The share of Sn replaced by Ge at which Sn3TeSe3S2 (single layer) reaches a given lattice parameter a

Using PET-OMAD-S in UPET 0.3.1, we look for the share of Sn replaced by Ge that gives Sn3TeSe3S2 (single layer) a lattice parameter a of 3.574 Å, within 0.010 Å. Calculations are available only at the following settings: 0, 33.3, 66.7 and 100 %.

A first calculation at 0 % yields 3.775 Å. The first run used a setting at one end of the available range, and its value came out too high. Only the settings on one side of it therefore remain, and the next is 66.7 %, which gives 3.573 Å. The result meets the target of 3.574 Å within the tolerance, which ends the search after two runs.